For Ta2O5 (Cmmm), the share of Ta replaced by Bi giving a lattice parameter b of 13.2240 Å, within 0.0040 Å, was sought. The runs used MACE-MPA-0 in MACE. Runs were available for 0, 8.33, 12.5 and 25 %, and only for these.

The first run, at 0 %, gave 13.1467 Å.

With the first run at the end of the range and its value too low, only one direction was left to search. The run at 12.5 % followed and returned 13.2257 Å. This lay close enough to 13.2240 Å, and the search was ended after two runs.